The question here is at which pressure the minimum direct gap of B3AsP2 (Pmm2) reaches 1.196 eV, within 0.007 eV. We answer it with vdW-DF3-opt1 calculations in Quantum ESPRESSO. Before these calculations, the crystal structures had been relaxed with PBEsol. Calculations are possible at 0, 4, 8 and 16 GPa, and at no other settings.

Running at 0 GPa first, we obtain 1.254 eV. With the first run at the end of the range already too high, every remaining candidate lies on one side. The workflow picks 8 GPa and obtains 1.183 eV. Since the runs at 0 GPa and 8 GPa bracket the target, the next run is at 4 GPa, in between. The result is 1.217 eV. The closest result is 1.183 eV, from 8 GPa, but it is still outside the tolerance. The target 1.196 eV lies between the results for the neighbouring settings 4 GPa and 8 GPa, and a linear estimate places it at about 6.5 GPa.